Our goal is a maximum zone-centre phonon frequency without LO shift of 515 cm⁻¹, within 20 cm⁻¹, among 10 crystals of space group P3m1. We run PET-OMat-S in UPET on one candidate at a time. Here are the mean nearest-neighbour distances of the candidates, all from earlier calculations.

```
candidate,mean nearest-neighbour distance (Å)
Rb5Ag3,3.53
Cd2HgTe2S,2.72
GaCdGeH,2.10
Pt2RhIr,2.71
In2CS,2.30
Co7Pd2Sn3,2.52
LaLuO3,2.28
HfNb2CN2,2.24
ZnGeN2,1.89
TiTaCrN3,2.11
```

Among crystals of space group P3m1, a larger mean nearest-neighbour distance mostly goes with a lower maximum zone-centre phonon frequency without LO shift, according to earlier results. That helps us decide which candidate to try.

1. The first candidate is Co7Pd2Sn3, and its maximum zone-centre phonon frequency without LO shift comes out as 251 cm⁻¹.
2. Too low. We pick TiTaCrN3, whose mean nearest-neighbour distance is smaller at 2.11 Å, and obtain 547 cm⁻¹.
3. To bring the result down, we choose HfNb2CN2, whose mean nearest-neighbour distance of 2.24 Å is larger. Its result is 597 cm⁻¹.
4. The result for HfNb2CN2 breaks the rule of thumb, a reminder that the mean nearest-neighbour distance is not the only factor. The search continues. To bring the result down, we choose In2CS, whose mean nearest-neighbour distance of 2.30 Å is larger. Its result is 505 cm⁻¹.

With this result, the crystal we were after has been found.